Selection by minimum direct gap from crystals that contain phosphorus

Candidates are taken from 12 crystals that contain phosphorus and calculated one by one with GPAW at the PBEsol+D3(BJ) level, until one has a minimum direct gap within 0.1 eV of 1.1 eV.

The volume per atom of each candidate is known from earlier calculations:

<table>
<tr><th>candidate</th><th>structure</th><th>volume per atom (Å³)</th></tr>
<tr><td>AlGa5P6</td><td>C222</td><td>20.1</td></tr>
<tr><td>In2AsP</td><td>P-4m2</td><td>25.9</td></tr>
<tr><td>Al3AsP2</td><td>P3m1</td><td>20.8</td></tr>
<tr><td>B6P</td><td>R-3m</td><td>8.5</td></tr>
<tr><td>B3AsP2</td><td>P3m1</td><td>12.0</td></tr>
<tr><td>Al2GaP3</td><td>P3m1</td><td>20.1</td></tr>
<tr><td>Al2InAsP2</td><td>I-4m2</td><td>22.2</td></tr>
<tr><td>Ga4SbAsP2</td><td>Amm2</td><td>22.4</td></tr>
<tr><td>Ga3AsP2</td><td>P3m1</td><td>20.9</td></tr>
<tr><td>AlGa2P3</td><td>P3m1</td><td>20.1</td></tr>
<tr><td>In3AsP2</td><td>P3m1</td><td>25.4</td></tr>
<tr><td>Ga2InP3</td><td>P3m1</td><td>21.6</td></tr>
</table>

In earlier results for crystals that contain phosphorus, volume per atom and minimum direct gap mostly move in opposite directions: a larger volume per atom means a smaller minimum direct gap. This informs which candidate is tried. The search starts with In2AsP, which gives 0.2 eV. The value is too low. Ga3AsP2, whose volume per atom is smaller at 20.9 Å³, is calculated next and gives 1.3 eV. Linear estimate from the last two results: volume per atom ≈ 21.8 Å³. Nearest remaining candidate: Ga2InP3 (21.6 Å³), result 1.1 eV. The result matches 1.1 eV, so this crystal is the one sought. The search ends after three runs.